The question was at which share of W replaced by Nb the volume per atom of Ta3W5 (Pmmm) comes to 16.95 Å³, within 0.06 Å³. I answered it by calculations with LDA in VASP 6.6.1. Runs are possible only at the following settings: 0, 20, 60, 80 and 100 %.

At 0 %, the first calculation gave 16.05 Å³. 20 % was tried next, because the first run, made at the end of the range of settings, gave a value that was too low and left candidates on one side only. It gave 16.25 Å³.

That moved in the right direction but fell short, so the next run was further on, at 80 %, giving 16.95 Å³. As this is within the tolerance, no further runs were needed. The search took three runs in total.